For Si2GeO6 (C222), the volume per atom depends on the pressure. The aim is to find the setting that gives 13.812 Å³ within a tolerance of 0.060 Å³, and PBEsol calculations in VASP are used for this. Only a limited set of settings is available for the calculations, namely 0, 2.5, 5, 7.5 and 10 GPa.

A first run is made at 0 GPa, and a value of 14.657 Å³ is obtained. It is known that pressure lowers the volume per atom. With the current value too high, the setting is therefore moved to 5 GPa, and 14.062 Å³ is obtained. If the last two points are joined by a straight line, the target is met at roughly 7.1 GPa. At 7.5 GPa, the nearest setting that can be used, the result is 13.776 Å³. This value is accepted, as it lies within the tolerance of the target.